We search 9 phosphorus-doped crystals for a crystal with a substitution energy of 1.52 eV, accepting deviations up to 0.20 eV. Each candidate is calculated separately with HSE06 in the unnamed code. The following table lists the change in volume per atom of each candidate, as known from earlier calculations.

| candidate | crystal structure | defect | change in volume (%) |
|---|---|---|---|
| Nb3Se4 | P6_3/m | P-doped, cell of 42 atoms | -1.11 |
| Cu2GeSe2S | Cmc2_1 | P-doped, cell of 36 atoms | -0.21 |
| Mo3Te4 | R-3 | P-doped, cell of 28 atoms | -1.29 |
| Ga4SnSb2Te | I-42m | P-doped, cell of 32 atoms | -2.72 |
| In2SeS2 | I4_1md | P-doped, cell of 40 atoms | 1.02 |
| Ti4Bi2O11 | C2/m | P-doped, cell of 34 atoms | 6.05 |
| BaBiO3 | R-3 | P-doped, cell of 30 atoms | 3.40 |
| BaWO4 | I4_1/a | P-doped, cell of 24 atoms | 5.71 |
| LaVO4 | P2_1/c | P-doped, cell of 24 atoms | 6.20 |

Earlier results for phosphorus-doped crystals show that those with a larger change in volume per atom mostly also have a higher substitution energy, and this guides the choice of the next candidate.

1. The calculation for P-doped Cu2GeSe2S, the first candidate, yields 0.92 eV.
2. Since the result lies below the target, we turn to a crystal with a larger change in volume per atom, namely P-doped BaBiO3 at 3.40 %. It gives 4.99 eV.
3. By a straight line through the last two results, the target lies near a change in volume per atom of 0.32 %. P-doped In2SeS2 comes closest among the rest (1.02 %) and gives 2.18 eV.

In total, three runs were carried out, and the search ends without locating the wanted crystal. From the trend in the results and the guiding rule, its change in volume per atom ought to lie between -0.21 % and 1.02 %, but the remaining candidates all fall outside this window. The nearest value found belongs to P-doped Cu2GeSe2S and amounts to 0.92 eV.